So we have 11 crystals of two elements to pick from. Target density: 3.5 g/cm³, tolerance 0.6 g/cm³. Calculations are PBEsol in Quantum ESPRESSO 7.5, one crystal at a time. For each candidate we already know the mean atomic mass. Here it is:

```
candidate  structure  mean atomic mass (u)
Si6O           P-31c                 26.36
TiV          WC type                 49.40
Pd3Pt5        I4/mmm                161.83
LiF        rock salt                 12.97
GaIn3          Fm-3m                103.55
IrO2        I4_1/amd                 74.74
Co11Pd3         P3m1                 69.11
BaLi2         P6/mmm                 50.40
Si3Sb4         Fd-3m                 81.61
VW3            Fm-3m                150.62
Bi2O3           Pccn                 93.19
```

Here is a useful trend. Among crystals of two elements, when the mean atomic mass is higher, the density is mostly higher too. Earlier results show this. We follow it.

For TiV, the density is 5.5 g/cm³. That's our starting point. That's above the target. We go for a lower mean atomic mass: Si6O, with 26.36 u. Result: 3.4 g/cm³. This crystal fits. The search ends here.